The task is set for BiBr3 (single layer). At which share of Br replaced by Cl does its band gap come to 3.378 eV, within 0.020 eV? Calculations with r2SCAN in VASP are used to answer this. Only the settings 0, 16.7, 50, 83.3 and 100 % are available for runs.

The search is started at 83.3 %. The result is 3.707 eV.
This result is too high. To find the direction, a second run is needed. At 50 %, it gives 3.568 eV.
A straight line through the last two results points to about 4 %. The closest available setting, 0 %, gives 3.380 eV.
The result is close enough to 3.378 eV, and the search is complete.